### Finding the biaxial strain in the (001) plane that gives BN (zinc blende) a chosen strain normal to the plane

Our goal is a strain normal to the plane of −0.886 % for BN (zinc blende), within 0.080 %, and the setting we can change is the biaxial strain in the (001) plane. We find it by running PBE calculations in CP2K 2026.2. Before we look for an answer, keep in mind that calculations can only be run at a fixed set of settings, namely -2, -1, +1 and +2 %.

Our first calculation is at −2 %, and the result is 0.835 %. At this point the result is too high. Here a basic fact helps us: a crystal that is stretched in a plane usually gets thinner across it. Following it, we choose −1 % for the next run and obtain 0.419 %.

A linear estimate from the last two runs puts the target at about +2.1 %. The nearest setting we can use is +2 %, which gives −0.849 %. This is close enough to the target of −0.886 %, so the search ends after three runs.

It helps to see all the runs side by side, so they are summarized below in the order in which they were done.

| strain (%) | normal strain (%) |
|---|---|
| −2 | 0.835 |
| −1 | 0.419 |
| 2 | −0.849 |